Which biaxial strain in the (0001) plane gives Mo2TeSe3 (P3m1) a strain normal to the plane of 1.060 %, within 0.100 %? To find out, we calculate the strain normal to the plane with PBE+D3(BJ) in GPAW at several settings. The choice is restricted to -2.4, -1.2, +1.2 and +2.4 %, since these are the only settings at which a run can be made.

Our first calculation is made at +1.2 %. It gives −0.500 %.

So far the value is too low. Physics gives a clear hint here: a crystal that is stretched in a plane usually gets thinner across it. Following that hint, we move to −2.4 % and obtain 1.037 %.

This meets the tolerance, and no further runs are needed.